The density of Ti2AlN (P6_3/mmc) depends on the biaxial strain in the (0001) plane. We look for the setting that gives 4.611 g/cm³, within 0.010 g/cm³. Each run uses PBEsol in Quantum ESPRESSO. The runs exist for -3, -2, -1 and 0 %, and for no other settings.

At 0 % the calculation gives 4.412 g/cm³. Here stretching a crystal usually lowers its density. Our result is too low, so -2 % is the sensible next step. It yields 4.540 g/cm³.

The last two runs give a linear estimate of about -3.1 %. We choose -3 %, the closest setting, and find 4.607 g/cm³. We are within the tolerance now, and the search stops after three runs.